Using PBE+D3(BJ) in VASP 6.6.1, we look for the biaxial strain in the (001) plane that brings the in-plane stress of AuBr (P4_2/ncm) to −0.36 GPa, within 0.07 GPa. You may choose only among -2.4, -1.2, +1.2 and +2.4 %, since no other settings can be run.

A first calculation at +1.2 % yields 0.28 GPa. We know that more stretching needs more tensile stress. With the current value too high, this points to −2.4 % as the next setting, which gives −0.88 GPa. The last two runs define a straight line, which crosses the target at about −0.8 %. At −1.2 %, the nearest available setting, the result is −0.39 GPa. With −0.39 GPa at −1.2 %, the target is reached, and the search is complete.